Screening crystals of space group R-3m that contain silver for a chosen elastic constant C44

Among 12 crystals of space group R-3m that contain silver, we look for an elastic constant C44 of 40.09 GPa within 2.00 GPa. Candidates are run one after another, with MACE-MPA-0 in MACE. Earlier calculations provide the following values of formation energy for the candidates.

| candidate | formation energy (eV/atom) |
|---|---|
| LiAg3O2 | −0.5938 |
| LiAg7O4 | −0.3783 |
| Ni4CuAgSn2 | −0.0887 |
| Li4AlAgPt2 | −0.4648 |
| InAgAuPd | −0.2284 |
| Mg2ZnAg3 | −0.1449 |
| Al2NiAg | −0.2076 |
| NiAg | 0.2871 |
| Ti2Co3Ag | −0.0019 |
| ZnCd2Ag4Pd | −0.0851 |
| Sc4CuAg3O8 | −2.4181 |
| Co4Ag3Pd | 0.3699 |

Earlier results for crystals of space group R-3m that contain silver show that a higher formation energy mostly goes with a higher elastic constant C44. This guides the choice.

1. For Sc4CuAg3O8, the first candidate, the elastic constant C44 is 11.00 GPa.
2. Since the result is too low, the next candidate has a higher formation energy: LiAg3O2, at −0.5938 eV/atom, giving 8.88 GPa.
3. This breaks the rule of thumb: LiAg3O2 lands further from the target. The formation energy is only a rough guide. The search goes on. Since the result is too low, the next candidate has a higher formation energy: Co4Ag3Pd, at 0.3699 eV/atom, giving 48.90 GPa.
4. From the last two results, a straight line gives about 0.1578 eV/atom for the formation energy. We take NiAg (0.2871 eV/atom) and get 41.12 GPa.

This crystal is the one we were looking for.